We look for the biaxial strain in the (11-20) plane at which Ti (P6/mmm) has an in-plane stress of 1.946 GPa, within 0.400 GPa, and run LDA calculations in the unnamed plane-wave code to find it. Only -1.6, -0.8, +0.8 and +1.6 % are available as settings for the runs.

We begin with −0.8 %, which gives −1.872 GPa. With the value too low, we turn to +1.6 %, because more stretching needs more tensile stress. This run gives 3.679 GPa. A straight line through the last two points meets the target at roughly +0.85 %. At +0.8 %, the nearest setting, we get 1.860 GPa. The result falls within the tolerance, and we stop after three runs.